Selecting from crystals that contain niobium by elastic constant C33

The question is which of 10 crystals that contain niobium reaches an elastic constant C33 of 447.0 GPa, within 20.0 GPa. We answer it by calculating one candidate after the other with PET-OMat-S in UPET. Earlier calculations have already provided the formation energy for all candidates. They are collected in the following table.

```
candidate    structure  formation energy (eV/atom)
Ta3NbC2           P3m1                     -0.6038
NbAl3Mo4        P4/mmm                     -0.0436
TaNbRu2           P4mm                     -0.2535
TaNbCN             P-6                     -0.6966
TaNbW2            P4mm                     -0.0490
NbN            WC type                     -1.1462
Hf4NbC5         I4/mmm                     -0.9188
TaNbN2          P4/mmm                     -0.9050
NbAs            I4_1md                     -0.6597
Ti3Nb3SiGe2      P-62m                     -0.6324
```

Earlier results for crystals that contain niobium show that those with a higher formation energy mostly have a lower elastic constant C33. We use this to guide the choice.

Our first candidate, NbAl3Mo4, has an elastic constant C33 of 304.5 GPa. The value lies below the target. Moving to a lower formation energy, we calculate TaNbRu2, whose formation energy is -0.2535 eV/atom, and get 300.0 GPa. Here the rule of thumb fails: the result for TaNbRu2 moved away from the target. The formation energy alone does not fix the outcome, and we keep searching. Since we are below the target, we choose a crystal with a lower formation energy. Ta3NbC2, at -0.6038 eV/atom, gives 435.3 GPa. That is close enough to the target of 447.0 GPa, so this crystal is our answer.